The target is an effective hole mass of 0.34 mₑ, within 0.01 mₑ, among 8 crystals that contain nitrogen. Each candidate's effective hole mass is calculated in turn with RPBE in SIESTA. Below is the band gap of each candidate, taken from earlier calculations.

```
candidate         band gap (eV)
AlIn3N4 (Cm)                0.3
YAlGaN3 (Imm2)              1.2
ScAlGaN3 (Imm2)             1.7
B2PN (P-4m2)                0.6
AlGa5N6 (Cm)                2.0
AlGaInN3 (Imm2)             1.0
BN (zinc blende)            4.6
B2PN (P3m1)                 0.7
```

The choice of candidates rests on earlier results for crystals that contain nitrogen: those with a larger band gap mostly have a larger effective hole mass. B2PN (P-4m2) comes first. The calculation gives 0.29 mₑ. Below the target. YAlGaN3 has a larger band gap, 1.2 eV, and gives 0.41 mₑ. A linear estimate through the last two results puts the band gap at about 0.9 eV. The nearest remaining crystal, AlGaInN3 at 1.0 eV, gives 0.55 mₑ. Against the rule of thumb, AlGaInN3 moved the value away from the target. The band gap evidently does not decide alone. I continued from there. Since the value is too high, the next choice is B2PN (P3m1), whose band gap is smaller at 0.7 eV. The result is 0.34 mₑ. So this crystal is the one that was wanted, and no further candidates need to be checked.